**Reaching a set volume per atom in Sr2RuO4 (I4/mmm) by changing the biaxial strain in the (001) plane**

Target: a volume per atom of 13.065 Å³ for Sr2RuO4 (I4/mmm), with a tolerance of 0.020 Å³. We vary the biaxial strain in the (001) plane and calculate each case with PBEsol in VASP. Any run has to use one of -2.25, -1.5, -0.75 and 0 %. Settings in between are not available.

Run one, at 0 %: 13.347 Å³. The value so far is too high. Since stretching a crystal usually gives it more volume, the next setting to try is −1.5 %, and it gives 13.060 Å³. That lands within the tolerance around the target 13.065 Å³, and we stop. For exactly 13.065 Å³, interpolation gives a setting of about −1.474 %.